Finding the biaxial strain in the (100) plane that gives TiMn5Sn2 (Amm2) the wanted volume per atom

We seek the biaxial strain in the (100) plane at which TiMn5Sn2 (Amm2) attains a volume per atom of 14.2 Å³ to within 0.1 Å³, determining it through PET-OMat-S calculations in UPET 0.3.1. Only the settings -1.5, 0, +1.5 and +3 % are accessible to the calculations, which restricts the comparison to these points.

The first run, at 0 %, gives 14.6 Å³. The result so far was too high, and since stretching a crystal usually gives it more volume, the next run used −1.5 %, which gave 14.2 Å³. Since this meets the target of 14.2 Å³ within the tolerance, the search ended here, having required two runs in all.